# Films that contain aluminium screened for a given electron affinity

Among 10 films that contain aluminium, one with an electron affinity of 3.32 eV ± 0.04 eV is to be found. HSE06@PBE calculations in GPAW 26.7.0 are made for one candidate at a time. All structures had been relaxed beforehand, with PBE.

From earlier calculations, the following values of band gap are available for the candidates:

| candidate | crystal structure | film | band gap (eV) |
|---|---|---|---|
| AlGa2In3As3P3(10-10) | P31m | 18.5 Å | 1.277 |
| RbAlO2(010) | Pna2_1 | 8.0 Å | 4.343 |
| AlGaInN3(11-20) | P3m1 | 8.2 Å | 1.875 |
| AlAgO2(11-20) | R-3m | 4.4 Å | 2.781 |
| GaAlN2(010) | Cm | 6.3 Å | 3.449 |
| AlBPN(11-20) | P3m1 | 4.8 Å | 2.322 |
| Al2InAs2P(100) | Imm2 | 4.1 Å | 2.580 |
| GaAlP2(010) | Pmc2_1 | 6.7 Å | 2.362 |
| Al3GaAs3P(010) | Cm | 10.0 Å | 1.506 |
| AlInAs2(11-20) | R3m | 6.3 Å | 1.021 |

Earlier results for films that contain aluminium show that those with a larger band gap mostly have a smaller electron affinity. This was used to guide the choice of candidates. A first calculation for Al3GaAs3P(010) yields 4.21 eV. With the result above the target, Al2InAs2P(100) is calculated next, as its band gap of 2.580 eV is larger. This yields 3.39 eV. The linear estimate from the last two results is a band gap of about 2.672 eV. The remaining candidate nearest to that is AlAgO2(11-20), at 2.781 eV, and it gave 3.61 eV. Against the rule of thumb, AlAgO2(11-20) led further from the target, which shows that more than the band gap matters. The search is continued nonetheless. Since the value is too high, a larger band gap is looked for. GaAlN2(010) (3.449 eV) is chosen and gives 3.30 eV. Since the result lies within the tolerance of the target, the search among the crystals is ended here, after four runs.